## Finding the pressure that gives CO2 (R-3c) a target minimum direct gap

The task is to find the pressure that gives CO2 (R-3c) a minimum direct gap of 6.99 eV, to within 0.02 eV. The runs use TM in VASP 6.6.1. The structures used here had first been relaxed with HSE06+D3. Calculations are available only at the following settings: 0, 1, 2, 3 and 4 GPa.

Starting at 0 GPa, the run gives 6.67 eV. The opening run took the outermost setting and fell short of the target. This leaves a single direction open. Moving to 1 GPa gives 6.76 eV. The last two runs, joined by a straight line, point to about 3.6 GPa. The run at 4 GPa, the nearest setting, gives 6.99 eV. The search is complete, since the result now meets the target of 6.99 eV within the tolerance. It used three runs.